## SrZrO3 (Pnma): setting the mean nearest-neighbour distance through the choice of share of Sr replaced by Ba

Which share of Sr replaced by Ba brings the mean nearest-neighbour distance of SrZrO3 (Pnma) to 2.212 Å, within 0.002 Å? Calculations with PBE in CP2K can answer this. No settings other than 0, 25, 50 and 75 % can be used for the runs.

At 50 %, the calculation gives 2.230 Å. Too high, but with only one run the direction is unknown. A run at 25 % gave 2.216 Å.

The direction was correct but the step too short, so I went on to 0 %, which gave 2.206 Å. Neither 0 % nor 25 % gives a result within the tolerance, although the target of 2.212 Å lies between their results and the two are neighbouring settings. The search therefore ends with no match. The better of the two is 25 %, at 2.216 Å, and a straight line between the results would meet the target near 15 %.